I searched 11 crystals of space group P-6m2 that contain oxygen for a Young's modulus of 98.4 GPa within 4.0 GPa. The Young's modulus of each candidate was computed individually with PBEsol in the unnamed plane-wave code.

Earlier calculations give the mean nearest-neighbour distance for every candidate, as shown below.

| candidate | mean nearest-neighbour distance (Å) |
|---|---|
| BaSrO2 | 2.609 |
| Y2AgAuO4 | 2.079 |
| Ga2AgAuO4 | 2.017 |
| Y2ScAlO6 | 2.007 |
| Sc2AgAuO4 | 2.056 |
| LaLuO3 | 2.286 |
| ScGaIn2O6 | 2.032 |
| AlGaIn2O6 | 1.963 |
| Lu2GaInO6 | 2.049 |
| LaScO3 | 2.207 |
| Lu2ScAlO6 | 1.997 |

Earlier results for crystals of space group P-6m2 that contain oxygen show that those with a larger mean nearest-neighbour distance mostly have a lower Young's modulus, and I used this to guide the choice.

A first calculation for AlGaIn2O6 gave 217.6 GPa. The value was too high. LaLuO3 has a larger mean nearest-neighbour distance (2.286 Å) and gave 105.3 GPa. To bring the value down, I chose BaSrO2, whose mean nearest-neighbour distance is larger at 2.609 Å. Its result was 98.8 GPa. The calculation for BaSrO2 gave 98.8 GPa, which meets the target of 98.4 GPa.